**Target mean nearest-neighbour distance among crystals of space group R-3m that contain cobalt**

Target: a mean nearest-neighbour distance of 2.5720 Å ± 0.0080 Å, sought among 11 crystals of space group R-3m that contain cobalt. Each candidate is a separate PET-OMat-S calculation in UPET 0.3.1. The candidates and their previously known mean atomic mass are listed here.

| candidate | mean atomic mass (u) |
|---|---|
| MnCo3 | 58 |
| CoNiRu2 | 80 |
| TiAl2Co | 40 |
| Al4CoRh | 45 |
| CoCuPt2 | 128 |
| MnCo | 57 |
| Al3Co2Ni2 | 45 |
| CoCu4 | 63 |
| TaAl4Co | 58 |
| CoPdSi4 | 46 |
| CoPd6Pt | 112 |

Among crystals of space group R-3m that contain cobalt, a higher mean atomic mass has mostly gone with a larger mean nearest-neighbour distance in earlier results. The search used this as a guide.

MnCo is calculated first and gives 2.4424 Å.

The value is below the target, so CoNiRu2 is chosen for its higher mean atomic mass of 80 u. Its result is 2.5735 Å.

As this is close enough to the target of 2.5720 Å, no further crystals were examined.